Searching crystals of space group Amm2 that contain oxygen for a chosen minimum direct gap

Which of 11 crystals of space group Amm2 that contain oxygen has a minimum direct gap of 2.24 eV, within 0.08 eV? We calculate the minimum direct gap for one candidate at a time with WC in Quantum ESPRESSO. The structures were relaxed beforehand with PBE.

The mean atomic mass of every candidate is known in advance. It is listed below.

| candidate | mean atomic mass (u) |
|---|---|
| Ba2TiSnO6 | 53.72 |
| NaScZr2O6 | 34.64 |
| CaSn2PbO6 | 58.07 |
| BaSn2PbO6 | 67.79 |
| Ba2HfTiO6 | 59.70 |
| KScHf2O6 | 53.70 |
| Hf3SnO8 | 65.18 |
| BaCaZr2O6 | 45.59 |
| BaSrZr2O6 | 50.34 |
| KScZr2O6 | 36.25 |
| SrSn2PbO6 | 62.82 |

Among crystals of space group Amm2 that contain oxygen, those with a higher mean atomic mass mostly have a smaller minimum direct gap, according to earlier results. The search follows this.

BaSn2PbO6 is tried first. Its minimum direct gap is 1.29 eV.

Since the value is too low, the next candidate has a lower mean atomic mass. That is CaSn2PbO6, with 58.07 u. Its result is 1.80 eV.

A straight line through the last two results puts the target at a mean atomic mass of about 49.68 u. The closest remaining candidate is BaSrZr2O6, at 50.34 u. It gives 3.46 eV.

With a straight line through the last two results, we expect the target near a mean atomic mass of 56.02 u. We take Ba2TiSnO6 (53.72 u) and get 2.29 eV.

The target was 2.24 eV, and this crystal meets it. We stop after four runs.